For Mg2Hg2SeS3 (R3m), we look for the thickness of a film with (11-20) faces that brings the mean nearest-neighbour distance to 2.434 Å, to within 0.002 Å, using PET-OMAD-S calculations in UPET 0.3.1. Runs can be done only at 4.2, 6.3, 8.4 and 10.5 Å, and at no other settings.

Run one is at 4.2 Å and comes out at 2.386 Å. Run one used an extreme setting, and its value was too low. That leaves settings on one side only, and 8.4 Å comes next, giving 2.440 Å. One result is on each side of the target, at 4.2 Å and 8.4 Å. The run at 6.3 Å in between comes out at 2.434 Å. That is within tolerance of the target, so the search stops here after three runs.